The problem is to find the biaxial strain in the (0001) plane at which the band gap of TiNiO3 (R-3) reaches 1.074 eV, within 0.005 eV. Calculations with PBE in GPAW are used to answer it. The search is restricted to the settings at which runs can be performed, namely -2.4, -1.2, 0, +1.2 and +2.4 %.

The first run, at 0 %, gives 1.037 eV. This value is too low. One run alone cannot show which way to go, so we next calculate at +1.2 %, with the result 1.057 eV. From a linear estimate based on the last two runs, the target should be reached at about +2.2 %. The run at +2.4 %, the nearest possible setting, gives 1.074 eV. This lies within the tolerance of the target, and the search ends here after three runs.

The table that follows records each of the preceding runs, listed in the order in which they were carried out.

```
strain (%),band gap (eV)
0,1.037
1.2,1.057
2.4,1.074
```